To find a crystal among 16 crystals of space group Amm2 with a Young's modulus of 156.19 GPa to within 10.00 GPa, sequential PET-OMAD-S calculations were carried out in UPET 0.3.1.

For each candidate, the volume per atom had been obtained in earlier calculations. These values are shown below.

| candidate | volume per atom (Å³) |
|---|---|
| Zr2GaBi | 21.523 |
| Ca2InSb | 29.159 |
| Nb2Ru3MoSi3 | 14.217 |
| Ta2Ru3MoSi3 | 14.162 |
| V2Ru3MoSi3 | 13.442 |
| Sc2Zn2CdPt | 17.272 |
| Nb6B3C | 12.203 |
| WMoO6 | 14.003 |
| ScHfGa2Mo2 | 17.081 |
| HfSi3C4 | 11.712 |
| Ti3Nb3Si4 | 15.181 |
| HfTaSi4 | 15.214 |
| Be7HgTe2Se6 | 19.382 |
| Ca2GaIn | 27.114 |
| TiVSi4 | 13.335 |
| TiVB2 | 9.574 |

Previous results on crystals of space group Amm2 showed the volume per atom and the Young's modulus mostly moving in opposite directions, those with a larger volume per atom having a lower Young's modulus. This guided the search.

1. The calculation for Ti3Nb3Si4, the first candidate, yielded 252.21 GPa.
2. This result was too high, so a crystal with a larger volume per atom was taken next: Be7HgTe2Se6, with 19.382 Å³, gave 97.79 GPa.
3. Drawing a straight line through the last two results gave an estimated volume per atom of about 17.793 Å³. The closest remaining candidate was Sc2Zn2CdPt, with 17.272 Å³, which gave 123.04 GPa.
4. The value lay below the target, and the search moved to a smaller volume per atom. The candidate HfTaSi4, with a volume per atom of 15.214 Å³, gave 207.91 GPa.
5. A linear estimate from the last two results indicated a volume per atom of about 16.468 Å³. The nearest remaining candidate, ScHfGa2Mo2 (17.081 Å³), yielded 158.12 GPa.

The result met the target of 156.19 GPa within the tolerance, and this crystal was taken as the one sought.